I wanted to find, among 11 crystals that contain nitrogen, one with a band gap of 2.12 eV give or take 0.09 eV. Each candidate was calculated in turn with PW91 in FLEUR MaX-R8.1. All geometries had been relaxed with PBE before I ran these calculations. These are the candidates and their mean atomic mass, which I already had.

```
candidate,structure,mean atomic mass (u)
HfMo3N4,P4/mmm,65
Y2ScInN4,C2/m,49
NbRuCN,P3m1,55
ScInN2,I-42d,47
Sc2AlInN4,Cm,36
Y3GaN4,P-43m,49
BC2N,P222_1,12
InN,wurtzite,64
AlFeAsN,P3m1,43
GaAlN2,P-4m2,31
HfRuN2,P-3m1,77
```

I chose the next candidate using a trend from earlier results: for crystals that contain nitrogen, a higher mean atomic mass mostly means a smaller band gap.

The first candidate is Y3GaN4, and its band gap comes out as 0.42 eV.

The value is too low, so BC2N is tried next for its lower mean atomic mass of 12 u. It gives 2.16 eV.

So BC2N, at 2.16 eV, meets the target of 2.12 eV after two runs.